Tuning the minimum direct gap of GeO2 (rutile) by pressure

The question is at which pressure the minimum direct gap of GeO2 (rutile) reaches 1.762 eV, within 0.040 eV. We answer it with PBEsol calculations in VASP. Each run must use one of the settings 0, 4, 8 and 16 GPa. Other settings are not available.

We begin with 0 GPa, which yields 1.561 eV.

The first run used a setting at one end of the available range, and its result came out too low. Only settings on one side are left to try, so the next run uses 4 GPa. It gives 1.764 eV. With this, the target of 1.762 eV is met within the tolerance, and the search stops.